**Finding the pressure that gives SiHCl2 (P2_1/c) a chosen minimum direct gap**

The task: find the pressure at which SiHCl2 (P2_1/c) has a minimum direct gap of 6.312 eV, to within 0.010 eV. We compute with HISS in the unnamed plane-wave code. Before these calculations, r2SCAN+rVV10 relaxes the crystal structures. Only 0, 2, 4 and 6 GPa are available as settings for the runs.

We start at 0 GPa and obtain 6.406 eV. The run at the extreme setting returns a value above the target. This leaves settings on one side only, and the next candidate there is 4 GPa. It yields 6.228 eV. A straight line through the last two runs reaches the target at about 2.1 GPa. The nearest available setting, 2 GPa, gives 6.311 eV. That is close enough to the target 6.312 eV, and the search ends. It takes three runs in total.